**Setting the band gap of CsCl (CsCl type) through the choice of share of Cl replaced by I**

We look for the share of Cl replaced by I that brings the band gap of CsCl (CsCl type) to 5.902 eV, to within 0.070 eV, with LAK calculations run in VASP 6.6.1. All crystal structures had been relaxed with PBEsol before these calculations. You can run the calculation at 0, 25, 50, 75 and 100 %, but at no other setting.

We start at 25 % and obtain 5.045 eV. Since one run cannot tell which way raises the value, the next run is at 50 %, giving 4.593 eV. That moved away from the target. We switch to the other side, 0 %, and get 5.876 eV. The result is close enough to 5.902 eV, and the search ends here.